Which of 10 crystals of four elements has a band gap of 0.679 eV, within 0.100 eV? The band gap is calculated with WC in Quantum ESPRESSO, one candidate at a time. The geometries come from an earlier relaxation with PBE+D3(BJ). Known mean atomic masses of the candidates:

```
candidate           mean atomic mass (u)
HfTiN2Cl2 (Pmm2)                   54.21
ZrWSe3S (P3m1)                     90.67
K2CaH2I2 (P4/mmm)                  53.44
Ca3BiAsO7 (I4mm)                   43.01
TiSnN2Cl2 (Pmm2)                   44.25
GaSbTe2S (R3m)                     95.75
Bi2Sb2Te3Se3 (Cm)                 128.12
HfTaSe2S2 (P3m1)                   96.92
K2CaH2Br2 (P4/mmm)                 40.01
Re3SnSe4S4 (Pmm2)                  93.46
```

Earlier results show a pattern for crystals of four elements. Those with a higher mean atomic mass mostly have a smaller band gap, which guides the next pick.

Calculated first, TiSnN2Cl2 has a band gap of 1.324 eV. Too high, so next is HfTiN2Cl2, with its higher mean atomic mass (54.21 u). It comes out at 0.947 eV. That is too high, so a crystal with a higher mean atomic mass is next: ZrWSe3S, at 90.67 u. It gives 0.000 eV. No match found. The expected mean atomic mass runs from 54.21 u to 90.67 u, based on the results so far and the search rule. No untried candidate lies in this interval. The nearest result was that of HfTiN2Cl2, at 0.947 eV.